This section determines the thickness of a film with (10-10) faces at which the band gap of InN (wurtzite) reaches 0.356 eV, within 0.020 eV, using PBE calculations in the unnamed code. Runs can be carried out at 6.2, 9.3, 12.4 and 15.5 Å, and at no other setting.

A first calculation at 15.5 Å yields 0.169 eV.

The value from the first run, made at the end of the available range, is too low. The search accordingly moves to the settings that remain on one side, beginning with 9.3 Å, which gives 0.360 eV. This is within the tolerance, and the search ends after two runs.